This search goes through 12 crystals of space group P3m1 that contain sulfur one at a time, calculating the minimum direct gap with HSE06@PBE in GPAW, until one reaches 2.733 eV within 0.100 eV. The geometries used here come from an earlier relaxation with PBE.

The mean atomic mass of every candidate is already known and is listed below.

```
candidate   mean atomic mass (u)
SnPb2SeS2                 112.70
HgPbS2                    117.98
Ba2SO                      80.68
MgS                        28.18
ZnCdHgS3                   79.09
CaZnCdS3                   52.34
Zn3CdS4                    54.60
Zn2TeS                     72.60
Zn3Se2S                    64.36
Zn2CdHg3S6                 86.44
Zn7HgS8                    57.17
Mg2Zn2SeS3                 44.32
```

For crystals of space group P3m1 that contain sulfur, earlier data show a smaller minimum direct gap mostly accompanying a higher mean atomic mass. That trend informs which candidate comes next.

A first run on SnPb2SeS2 returns a minimum direct gap of 0.454 eV.

The value falls short, so we pick Zn3Se2S, with a lower mean atomic mass of 64.36 u. Result: 2.251 eV.

A straight line through the last two results puts the target at a mean atomic mass of about 51.39 u. Of those left, CaZnCdS3 (52.34 u) is nearest, and it gives 2.463 eV.

On a straight line through the last two results, the target would lie at a mean atomic mass of roughly 37.03 u. Among the remaining candidates Mg2Zn2SeS3 comes closest, with 44.32 u. It gives 2.766 eV.

That matches the target of 2.733 eV. Search closed after four runs.